### Worked example: choosing from crystals of space group R32 that contain tin by mean nearest-neighbour distance

Which of 10 crystals of space group R32 that contain tin has a mean nearest-neighbour distance of 3.2723 Å, to within 0.0400 Å? The mean nearest-neighbour distance is calculated with PBEsol in VASP 6.6.1, one candidate at a time. For every candidate the mean atomic mass is known beforehand, as listed here.

\begin{tabular}{lr}
\hline
candidate & mean atomic mass (u) \\
\hline
MgAl2SnO6 & 29.3 \\
Ge5Sn & 80.3 \\
CdSnS3 & 65.5 \\
Cu5Sn & 72.7 \\
MgSnO3 & 38.2 \\
CdSnO3 & 55.8 \\
In5Sn & 115.5 \\
SrAl2SnO6 & 35.6 \\
Sc2SnPbO6 & 51.2 \\
SnPbO3 & 74.8 \\
\hline
\end{tabular}

Among crystals of space group R32 that contain tin, a higher mean atomic mass has mostly gone with a larger mean nearest-neighbour distance in earlier results, and this guides which candidate to try. The search opens with Sc2SnPbO6, which gives 2.0404 Å. The result is below the target. The next candidate should have a higher mean atomic mass, and In5Sn, at 115.5 u, gives 3.2666 Å. So this is the crystal we were seeking, and no further candidates need be examined.